Finding the biaxial strain in the (010) plane that gives ZnHg2Te3 (Imm2) a chosen density

We look for the biaxial strain in the (010) plane at which the density of ZnHg2Te3 (Imm2) reaches 7.647 g/cm³ within 0.009 g/cm³, and answer this with LDA calculations in the unnamed plane-wave code. The available settings are -0.75, 0, +0.75 and +1.5 %, and no others.

We start at 0 % and obtain 7.580 g/cm³. The current result is too low. It is known that stretching a crystal usually lowers its density. The search accordingly steps to -0.75 %, where the value becomes 7.643 g/cm³. With this value inside the tolerance, no further run is needed.